At which pressure does Sr3BiAs (Pm-3m) reach a minimum direct gap of 0.293 eV, within 0.010 eV? We determine this by HSE06 calculations with VASP. All structures come from a preceding relaxation carried out with r2SCAN. The runs can only be carried out at the following settings: 0, 1.5, 3 and 4.5 GPa.

At 0 GPa, the first calculation gives 0.192 eV. The first run used a setting at one end of the available range, and its result came out too low. Only settings on one side are left to try, so the next run uses 3 GPa. It gives 0.380 eV. Drawing a straight line through the last two results, we expect the target near 1.6 GPa. The closest setting we can use is 1.5 GPa. It gives 0.293 eV. Since this value is within the tolerance, we stop here, after three runs.

Below, the runs described in this section are listed in the order in which they were done.

```
pressure (GPa),minimum direct gap (eV)
0,0.192
3,0.380
1.5,0.293
```